Finding a target change in volume per atom among antimony-doped crystals

Which of 12 antimony-doped crystals has a change in volume per atom of 1.527 %, within 0.100 %? The change in volume per atom is calculated for one candidate at a time, with MACE-MPA-0 in MACE 0.3.16.

Values of the distance to the site's neighbours from earlier calculations are available for all candidates and are listed below.

\begin{tabular}{lrrr}
\hline
candidate & crystal structure & defect & mean distance to neighbours (Å) \\
\hline
Ge15Sn & P3m1 & Sb-doped, cell of 48 atoms & 2.658 \\
Mg2Hg2TeSe3 & P3m1 & Sb-doped, cell of 32 atoms & 2.743 \\
CdSnP2 & R3m & Sb-doped, cell of 28 atoms & 2.645 \\
Mg2SiO4 & spinel & Sb-doped, cell of 56 atoms & 2.296 \\
Co3IrSi4 & R3 & Sb-doped, cell of 32 atoms & 2.696 \\
SiC & P6\_3mc & Sb-doped, +1.2\% biaxial strain in the (0001) plane, cell of 32 atoms & 2.074 \\
Pd5SnP & P4/mmm & Sb-doped, cell of 28 atoms & 2.880 \\
MgHgSe2 & P6\_3mc & Sb-doped, cell of 32 atoms & 2.751 \\
Mg2SiGeN4 & P2\_1 & Sb-doped, cell of 32 atoms & 2.011 \\
Cu2ZnSnS4 & I-4 & Sb-doped, cell of 32 atoms & 2.589 \\
AlSiP3 & Pnma & Sb-doped, cell of 40 atoms & 2.575 \\
Li2GePbS4 & I-42m & Sb-doped, cell of 32 atoms & 2.392 \\
\hline
\end{tabular}

Earlier results for antimony-doped crystals show that those with a larger distance to the site's neighbours mostly have a smaller change in volume per atom. This guides the choice of the next candidate.

1. The first candidate is Sb-doped Ge15Sn, and its change in volume per atom comes out as 0.936 %.
2. The value is below the target, which points to a smaller distance to the site's neighbours. Accordingly, Sb-doped AlSiP3 (distance to the site's neighbours 2.575 Å) is calculated and gives 1.589 %.

The result falls within the tolerance, and the search among the crystals stops here after two runs.